### Change in volume per atom of RbBr (rock salt) as a function of pressure

This search seeks the pressure at which the change in volume per atom of RbBr (rock salt) equals -10.085 % within 0.500 %, computed with r2SCAN in VASP. The accessible settings are restricted to 1, 2, 3 and 4 GPa.

The run at 3 GPa returns -13.643 %. A second point is needed, as the value is too low and its trend unknown. At 4 GPa, it is -16.457 %.

A straight line through the last two runs reaches the target at about 1.7 GPa. The nearest available setting, 2 GPa, gives -10.227 %. This is within tolerance, and the search ends.